This section looks for the shear strain between [001] and [010] that gives Li4TiO4 (Cmcm) a band gap of 6.405 eV, within 0.004 eV. All runs use HSE06 in VASP. These calculations start from structures relaxed with PBEsol. Calculations are available only at 0, +2.25, +4.5 and +6.75 %.

At 0 %, the first run gives 6.443 eV.

The first run used an extreme setting. Its value was too high. Only settings on one side remain. The next run uses +2.25 %. It gives 6.432 eV.

A straight line through the last two runs reaches the target at about +7.8 %. The nearest available setting is +6.75 %. It gives 6.362 eV.

By a straight line through the last two results, the target lies at about +4.0 %. Of the available settings, +4.5 % is nearest. It yields 6.404 eV.

This is within the tolerance. The search ends here.

The table below lists all runs described above, in the order in which they were made.

| strain (%) | band gap (eV) |
|---|---|
| 0 | 6.443 |
| 2.25 | 6.432 |
| 6.75 | 6.362 |
| 4.5 | 6.404 |